## Screening crystals of four elements for a target minimum direct gap

Calculations with AM05 in VASP 6.6.1, one candidate at a time, look for a minimum direct gap of 2.86 eV within 0.05 eV among 9 crystals of four elements. Geometries come from a relaxation with LDA.

Each candidate with its mean atomic mass, known beforehand:

| candidate | mean atomic mass (u) |
|---|---|
| ZnAg2GeS4 (I-4) | 60.25 |
| LaSc2BiO6 (P-3m1) | 53.38 |
| Li2TaNbO6 (C2) | 38.37 |
| V2CdHgO7 (C2) | 47.90 |
| LaYSc2O6 (P-3m1) | 41.37 |
| V2ZnCdO7 (C2) | 35.61 |
| Si2Ge3SnN8 (Pm) | 36.06 |
| Al2GaInS6 (R3) | 43.09 |
| MgV2CdO7 (C2) | 31.87 |

The search is guided by earlier results for crystals of four elements: where the mean atomic mass is higher, the minimum direct gap is mostly smaller.

Candidate 1 is LaSc2BiO6, with a minimum direct gap of 2.23 eV.

Since the target is undershot, the next candidate is Al2GaInS6, whose mean atomic mass is lower at 43.09 u, and it returns 1.99 eV.

Contrary to the rule of thumb, Al2GaInS6 moved the result away from the target. Something besides mean atomic mass matters here. The search goes on. Since the result falls short, the next pick has a lower mean atomic mass: MgV2CdO7 at 31.87 u, yielding 2.83 eV.

Close enough to 2.86 eV, so this is the crystal sought.